Here we search for the share of Na replaced by Li that gives NaBr (rock salt) a volume per atom of 26.342 Å³, to within 0.300 Å³. The calculations are done with r2SCAN, using GPAW 26.7.0. Before we look for an answer, keep in mind that calculations can only be run at a fixed set of settings, namely 0, 25, 50, 75 and 100 %.

Our first calculation is at 50 %, and the result is 23.843 Å³. This is too low. From one run alone we cannot tell which way to move, so a second run is made at 100 %. It gives 20.755 Å³. The last two runs define a straight line, and that line reaches the target near 10 %. The closest setting on offer is 0 %. It gives 26.365 Å³. Because this is within the tolerance, the search is finished after three runs.